Using MACE-MPA-0 in MACE, we searched among 10 crystals that contain yttrium for one whose volume per atom is 14.654 Å³, allowing a deviation of 0.500 Å³, and calculated the candidates one by one.

The table below gives the mean atomic mass of each candidate, which was known before the search began.

```
candidate  structure  mean atomic mass (u)
YScTaNbO8         P2                 44.64
Y2Ga8Co       P4/mmm                 72.23
YAlInN3         P2_1                 45.45
YMgTl          P-62m                105.86
CsYHgS3         Cmcm                 86.43
Y2Sc2AlN5        R3m                 36.47
YGa2N3          Cmcm                 45.06
Y2ScTaO7        Cmmm                 46.88
YAlGe           Cmcm                 62.84
YCu3Bi2O6       C2/m                 66.12
```

The selection was guided by the trend seen earlier for crystals that contain yttrium, in which a higher mean atomic mass mostly comes with a larger volume per atom. We began with Y2Sc2AlN5 and obtained a volume per atom of 12.193 Å³. As that fell short of the target, YAlInN3 followed, a crystal with a higher mean atomic mass (45.45 u), and it gave 14.564 Å³. That matches the target of 14.654 Å³, and the search was complete.